In this example we ask which of 11 crystals that contain fluorine has a shear modulus of 28 GPa, within 2 GPa. The shear modulus is calculated for one candidate at a time, using PET-OMAD-S in UPET. For each candidate, the mean nearest-neighbour distance is known from earlier calculations and is shown below.

```
candidate  structure  mean nearest-neighbour distance (Å)
MoSnO4F2        Pmmm                               1.9006
SrAgTeF       P4/nmm                               2.6852
Li3HF2          C2/c                               1.9957
Li6H5F          C2/m                               1.9816
Na4IF3         Pm-3m                               2.7125
CdPdF6           R-3                               1.9595
CaPbF4        P4/mmm                               2.4106
CaCdF4        P4/mmm                               2.3410
Rb4BrF3        Pm-3m                               3.0563
RbKMg2F6       Fm-3m                               2.1808
CaF2            Pnma                               2.2966
```

Within crystals that contain fluorine, earlier results show that the shear modulus is mostly lower when the mean nearest-neighbour distance is larger. This observation guides the choice that follows. For the first run we choose Rb4BrF3, and obtain 11 GPa. We are below the target, so we look for a smaller mean nearest-neighbour distance. The choice falls on Na4IF3, with 2.7125 Å, which gives 16 GPa. The result lies below the target. We therefore turn to CaPbF4, which has a smaller mean nearest-neighbour distance of 2.4106 Å, and obtain 29 GPa. Since the value lies within the tolerance, this is the crystal we set out to find. In total the search required three runs.